**Lattice parameter a of Nb4O5 (P4_2/nmc) and the share of O replaced by N required for a given value**

Which share of O replaced by N gives Nb4O5 (P4_2/nmc) a lattice parameter a of 6.613 Å, to a tolerance of 0.001 Å? Runs with PBEsol in the unnamed code settle the question. Calculations are available at the following settings only: 0, 2.5, 5 and 10 %.

A first run at 5 % gives 6.617 Å.

This is too high, and a single run cannot show which way to move, so a second run is made at 2.5 %. It gives 6.619 Å.

From the last two runs, a linear estimate puts the target at about 10.0 %. At 10 %, the nearest setting to this, the result is 6.613 Å.

This falls within the tolerance of the target, so the search ends.